# Search for a given volume per atom among crystals that contain oxygen

The question addressed here is which of 11 crystals that contain oxygen has a volume per atom of 11.1 Å³, within 0.2 Å³. The volume per atom is calculated for one candidate at a time with revPBE in GPAW 26.7.0.

The following table lists the candidates together with their mean atomic mass, which is already known.

```
candidate        mean atomic mass (u)
Cu2O (Pn-3m)                    47.70
CuO (CsCl type)                 39.77
CoO (WC type)                   37.47
ZrO2 (fluorite)                 41.07
RhO2 (fluorite)                 44.97
Ag2O (Pn-3m)                    77.25
CdO (rock salt)                 64.20
BaTiO3 (P4mm)                   46.64
CoO (rock salt)                 37.47
ZnO (wurtzite)                  40.69
FeO (rock salt)                 35.92
```

Earlier results for crystals that contain oxygen show that those with a higher mean atomic mass mostly have a larger volume per atom, and this tendency guides the choice of candidates. The initial candidate, CuO, gives a value of 9.4 Å³. As the result is too low, BaTiO3 is chosen next, its mean atomic mass of 46.64 u being higher. It produces 13.9 Å³. A straight line through the last two results places the target at a mean atomic mass of about 42.37 u. Among the remaining candidates, ZrO2 comes nearest, with 41.07 u, and gives 11.2 Å³. With this value the search is complete, as this crystal meets the requirement.